We search 9 films that contain calcium for one with an electron affinity of 2.54 eV, within 0.08 eV. Each candidate is calculated separately with LAK in VASP. Geometries were taken from an earlier relaxation with r2SCAN.

Earlier calculations give the band gap of each candidate. They are listed below.

| candidate | crystal structure | film | band gap (eV) |
|---|---|---|---|
| CaZn2P2(11-20) | P-3m1 | 8.0 Å | 1.801 |
| CaCl2(010) | Pnnm | 19.2 Å | 5.890 |
| CaMoO4(001) | I4_1/a | 11.3 Å | 3.798 |
| SrCaTe2(110) | P4/mmm | 16.2 Å | 2.301 |
| CaCN2(11-20) | R-3m | 7.4 Å | 3.202 |
| CaGaGeH(11-20) | P3m1 | 6.2 Å | 0.496 |
| CaCd2P2(11-20) | P-3m1 | 8.5 Å | 1.236 |
| CaSO4(100) | Cmcm | 3.5 Å | 5.751 |
| Ca2AuBi(110) | Heusler | 5.3 Å | 0.236 |

In films that contain calcium, a smaller electron affinity mostly goes with a larger band gap, according to earlier results. This guides the search.

We start with Ca2AuBi(110), which gives 3.09 eV. This is too high, so we pick a crystal with a larger band gap: CaZn2P2(11-20), at 1.801 eV. It gives 2.69 eV. A line through the last two points suggests a band gap of roughly 2.388 eV. Among those left, SrCaTe2(110) is closest at 2.301 eV and gives 2.49 eV. This crystal fits, and the search is done after three runs.